This section searches 12 crystals of space group P4/mmm for a Young's modulus of 137.0 GPa within 10.0 GPa. Each candidate is calculated in turn with PET-MAD-S 1.6 in UPET.

Previous calculations already determine the volume per atom for every candidate, which the table summarises.

```
candidate    volume per atom (Å³)
BaSrLi2Cl6                 22.297
Rb2LiBiCl6                 30.497
AlSnS2F                    17.057
Cs4TiSnCl12                31.152
VZn6Mo                     13.702
TiNb3                      17.927
TiNbAl5W                   15.951
GaInN2                     11.090
CdSn2PbS4                  24.213
Cs2GeSnI6                  45.106
RbBr2F                     29.945
CuPt2W                     14.462
```

Earlier results establish a rule that holds for crystals of space group P4/mmm: as the volume per atom rises, the Young's modulus mostly falls. This rule steers the search.

The search starts at Cs2GeSnI6, whose Young's modulus is 23.8 GPa.

To bring the result up, we take a crystal with a smaller volume per atom, namely Cs4TiSnCl12 at 31.152 Å³. Its result is 15.4 GPa.

The rule of thumb fails for Cs4TiSnCl12, whose result moves away from the target. Other factors besides the volume per atom play a part. To bring the result up, we take a crystal with a smaller volume per atom, namely TiNb3 at 17.927 Å³. Its result is 37.1 GPa.

We continue with VZn6Mo, whose volume per atom is smaller at 13.702 Å³, because the last result is too low. This yields 193.8 GPa.

From a linear estimate through the last two results, the target lies at a volume per atom of about 15.233 Å³. The closest remaining crystal, TiNbAl5W (15.951 Å³), gives 135.3 GPa.

This crystal is the one the search looks for, so it ends here.